To find the pressure giving W2MoS9 (Cmmm) a density of 3.81 g/cm³ (tolerance 0.01 g/cm³), a series of GFN1-xTB calculations was run in tblite. Calculations are available only at the following settings: 0, 0.5, 1 and 2 GPa.

The first run, at 0 GPa, gives 3.78 g/cm³. Pressure raises the density, and the value so far is too low. The next run accordingly uses 0.5 GPa and yields 3.81 g/cm³. This is within the tolerance, and the search ends.